Using MACE-MPA-0 in MACE, we seek the biaxial strain in the (100) plane for which the volume per atom of Sn (I4_1/amd) comes to 28.28 Å³, allowing a tolerance of 0.05 Å³. Only the settings -0.8, 0, +0.8 and +1.6 % were available for the calculations, and any answer must be drawn from them.

The search opens with a run at 0 %, which gives 28.44 Å³. The value so far was too high. Because stretching a crystal usually gives it more volume, the next run used -0.8 %, which gave 28.19 Å³. Between -0.8 % and 0 %, two neighbouring settings, the result crosses 28.28 Å³, but neither value is close enough to count. The best available is -0.8 %, which gives 28.19 Å³. Interpolating linearly between the two suggests that the target would be met at about -0.51 %.